At which pressure does the maximum zone-centre phonon frequency without LO shift of YAs (rock salt) reach 201.6 cm⁻¹, within 1.0 cm⁻¹? PBEsol calculations in Quantum ESPRESSO answer this. You can run the calculation at 0, 1.5, 3 and 4.5 GPa, but at no other setting.

A first calculation at 0 GPa yields 190.8 cm⁻¹. The first run used an end setting of the range and its result was too low, so only settings on one side remain. The next is 1.5 GPa, which gives 197.7 cm⁻¹.

A linear estimate based on the last two runs gives about 2.3 GPa. The closest setting available is 3 GPa, with 204.1 cm⁻¹. No setting reaches the target 201.6 cm⁻¹ within the tolerance. The target lies between the results for the neighbouring settings 1.5 GPa and 3 GPa, and the closer one is 3 GPa with 204.1 cm⁻¹. Linear interpolation puts the target at about 2.4 GPa.